Let's find the thickness of a film with (110) faces at which the ionisation energy of BeSe (zinc blende) hits 6.50 eV, within 0.02 eV. We use GPAW with HSE06@PBE for each run. The crystal structures were relaxed beforehand with r2SCAN, and these calculations start from those structures. Keep in mind that runs are possible only at 3.7, 9.2, 14.6 and 20.1 Å, and at no other setting.

At 3.7 Å, our first calculation comes out at 6.93 eV. Since the first run sat at one end of the range and its value was already too high, there is only one direction left to go. So we move to 14.6 Å, which gives 6.44 eV.

With the target between the results at 3.7 Å and 14.6 Å, the natural next step is 9.2 Å, which gives 6.50 eV. This is close enough to 6.50 eV, and we can stop after three runs.